We search 11 crystals of space group Cm that contain sulfur for a formation energy of −0.30 eV/atom, with a tolerance of 0.03 eV/atom. Candidates are calculated one by one using PBE+D3(BJ) in VASP 6.6.1. Known values of the volume per atom from earlier calculations are given for all candidates in the table below.

| candidate | volume per atom (Å³) |
|---|---|
| BiSb3Te2Se2S2 | 28.1 |
| AlGa4InSe3S3 | 23.7 |
| PtIrTe2S2 | 20.0 |
| WMoTe2S2 | 20.5 |
| Ga5InS6 | 22.2 |
| Ta2PdSe2S4 | 19.6 |
| TaNbSe2S2 | 19.9 |
| Nb3Se5S | 20.6 |
| Bi2Sb2TeSe2S3 | 26.3 |
| AlGaInSe2S | 24.9 |
| Nb3MoSe3S5 | 19.3 |

Earlier results for crystals of space group Cm that contain sulfur show that those with a larger volume per atom mostly have a higher formation energy. This guides the choice of the next candidate.

First we calculate BiSb3Te2Se2S2: the formation energy is −0.24 eV/atom.

The result exceeds the target. We pick a crystal with a smaller volume per atom, Bi2Sb2TeSe2S3 at 26.3 Å³, and obtain −0.30 eV/atom.

With this result the target of −0.30 eV/atom is met, and the search among the crystals is complete.